At which pressure does the mean nearest-neighbour distance of MgS (rock salt) come to 2.496 Å, within 0.007 Å? We answer this with PBEsol+D3(BJ)-ATM calculations in the unnamed code. The search is limited to the settings 0, 2.5, 5 and 10 GPa.

The search begins at 0 GPa. This gives 2.564 Å.
The value so far is too high. We know that pressure usually brings the atoms closer together. The next setting is therefore 2.5 GPa. It gives 2.540 Å.
From the last two runs, a straight line gives about 7.1 GPa. We take 5 GPa, the nearest setting. It returns 2.518 Å.
The last step went the right way but not far enough. So the next run is at 10 GPa, further on. It gives 2.481 Å.
The settings 5 GPa and 10 GPa are neighbours. The target 2.496 Å lies between their results. Neither result is within the tolerance. The closest is 10 GPa, with 2.481 Å. A straight line between the two results reaches the target at about 8.0 GPa.